**Locating a crystal with a set change in volume per atom among tantalum-doped crystals that contain nitrogen**

Of 11 tantalum-doped crystals that contain nitrogen, which reaches a change in volume per atom of −0.13 %, within 0.02 %? Calculations with PET-OMAD-S in UPET answer this, one candidate at a time. For each candidate, the distance to the site's neighbours from earlier calculations is:

| candidate | crystal structure | defect | mean distance to neighbours (Å) |
|---|---|---|---|
| Hf5N4 | R-3m | Ta-doped, cell of 36 atoms | 2.24 |
| Zr2NbC2N | P-3m1 | Ta-doped, cell of 24 atoms | 2.24 |
| HfTi4N5 | R-3m | Ta-doped, cell of 40 atoms | 2.19 |
| YNbN2 | P6_3/mmc | Ta-doped, cell of 32 atoms | 2.22 |
| TiNbN2 | Pmm2 | Ta-doped, cell of 32 atoms | 2.17 |
| ZrHfN2 | P4/mmm | Ta-doped, cell of 32 atoms | 2.26 |
| TiNbCN | P4/mmm | Ta-doped, cell of 32 atoms | 2.16 |
| Hf2NbN3 | P-3m1 | Ta-doped, cell of 24 atoms | 2.20 |
| NbMoN2 | P-6m2 | Ta-doped, cell of 32 atoms | 2.19 |
| CaN2 | I4/mmm | Ta-doped, cell of 24 atoms | 2.37 |
| Zr4HfN4 | I4/m | Ta-doped, cell of 36 atoms | 2.22 |

For tantalum-doped crystals that contain nitrogen, earlier results link a larger distance to the site's neighbours to a smaller change in volume per atom in most cases. The choice follows this rule. Starting with Ta-doped CaN2 gives a change in volume per atom of −0.37 %. The value falls short of the target, so the next candidate has a smaller distance to the site's neighbours. Ta-doped ZrHfN2, at 2.26 Å, gives −0.54 %. Ta-doped ZrHfN2 gives a result further from the target, contrary to the rule of thumb. So more than distance to the site's neighbours matters. Since the value is too low, we turn to Ta-doped TiNbN2, with a smaller distance to the site's neighbours of 2.17 Å. The result is 0.01 %. This is too high, so the next candidate has a larger distance to the site's neighbours: Ta-doped Hf2NbN3, with 2.20 Å. It gives −0.13 %. That is close enough to the target, and this crystal is the one looked for.